On the share of In replaced by Al required for a prescribed lattice parameter c of In2SbP (P-4m2)

For In2SbP (P-4m2), the share of In replaced by Al is sought that yields a lattice parameter c of 6.2799 Å, with a tolerance of 0.0200 Å. Answers are obtained from PET-MAD-S 1.6 calculations carried out with UPET 0.3.1. Calculations could be carried out only at 0, 25, 50, 75 and 100 %.

The search starts at 100 % and returns 5.8822 Å. A result that is too low at the outermost setting leaves only one direction open. The subsequent run therefore used 50 %, for which the value was 6.0927 Å. A straight line through the last two runs reaches the target at approximately 6 %. The nearest available setting, 0 %, gives 6.2930 Å. This value lies within the tolerance, and the search therefore ends after three runs.